Which of these 11 films with (100) faces has an ionisation energy of 3.9 eV, to within 0.1 eV? We work through them one at a time with PBE in VASP 6.6.1.

From earlier calculations we already know the band gap of every candidate. Here they are:

```
candidate        crystal structure              film  band gap (eV)
SiSn(100)                     Pmm2  14.9 Å, H-capped            0.7
Ga4InAs5(100)                 Imm2             4.1 Å            1.5
Cs2S3(100)                  Cmc2_1            11.7 Å            1.5
RbAlF4(100)                 P4/mbm             7.8 Å            5.9
GaIn2As3(100)                 Imm2             8.5 Å            0.9
Ga3Sb2As(100)                 Imm2             4.3 Å            1.1
YInN2(100)                  P4/nmm             6.9 Å            0.2
NaLiC2(100)                   Imm2             4.1 Å            3.8
Ga3As2P(100)                  Imm2             4.0 Å            1.7
Lu2Si3N4O3(100)            P-42_1m            11.4 Å            1.4
Na2BiSbO4(100)                  C2            14.7 Å            1.5
```

To pick candidates we lean on earlier results for films with (100) faces: those with a larger band gap mostly have a higher ionisation energy.

The first candidate is Na2BiSbO4(100). Its ionisation energy comes out as 5.5 eV. The result is above the target. We move to a smaller band gap and pick YInN2(100) (0.2 eV), which gives 3.9 eV. This is within the tolerance, so the search ends with this crystal after two runs.